Among 10 crystals of space group P1, one is sought with a band gap of 2.24 eV, within 0.10 eV. Since each band gap must be calculated with HSE06@PBE in GPAW 26.7.0, the candidates are taken one by one. Structural relaxation was carried out beforehand, with PBEsol. Each candidate's mean atomic mass is available beforehand and is shown in the table.

| candidate | mean atomic mass (u) |
|---|---|
| ZnBe2Cd3Se6 | 75 |
| Ga4In2As3P3 | 69 |
| ZrHf2Ge3N8 | 56 |
| LiAg3C2O6 | 38 |
| Ta3NbN4O4 | 63 |
| Mg4SiGe2SnO12 | 29 |
| Al5Ga3C2O8 | 28 |
| AlGa7C2O8 | 37 |
| In4Se5S | 89 |
| ZrHfSiO6 | 44 |

In earlier results for crystals of space group P1, the mean atomic mass and the band gap mostly move in opposite directions: a higher mean atomic mass goes with a smaller band gap. This is used to select the next candidate. For ZrHfSiO6, taken first, the result is 6.34 eV. The value is above the target, which points to a higher mean atomic mass. Accordingly, In4Se5S (mean atomic mass 89 u) is calculated and gives 1.80 eV. The result falls short of the target. The next candidate therefore has a lower mean atomic mass: ZnBe2Cd3Se6 (75 u), which gives 2.27 eV. Since this is within the tolerance, this crystal is the one that was looked for.